Our aim is to find the thickness of a film with (010) faces at which TaNbN2 (Pmm2) has a work function of 4.347 eV, within 0.007 eV. To this end we carry out a series of PBEsol calculations in Quantum ESPRESSO. In answering this, we are restricted to the settings at which a run can be made, namely 4.4, 7.3, 10.3 and 13.2 Å.

We begin at 4.4 Å, where the calculation yields 4.034 eV. A value that is too low at an end of the range tells us which way to go, since settings exist on one side only. The next step is 7.3 Å, and this run gives 4.309 eV. Going on in the same direction, to 10.3 Å, because the last step did not go far enough, we obtain 4.327 eV. The direction was right and the step too short, so we continue to 13.2 Å and find 4.345 eV. That falls within the tolerance, so no further runs are needed, and the search is complete after four runs.